For C (diamond), the shear strain between [110] and [001] giving a minimum direct gap of 5.07 eV within 0.05 eV is located by calculations with PBE+D3(BJ) in SIESTA. Runs can be performed at 0, +1.8, +3.6 and +5.4 %, and at no other setting.

A first calculation at 0 % gives 5.66 eV. The first run used the extreme setting at one end of the available range, and its value was already too high. Only settings on one side of it could therefore bring the value down, and the next run used +1.8 %, which gave 5.37 eV. The linear estimate from the last two runs is about +3.7 %. The run is made at +3.6 %, the nearest available setting, and gives 5.07 eV. The result agrees with the target of 5.07 eV within the tolerance, so no further runs were made.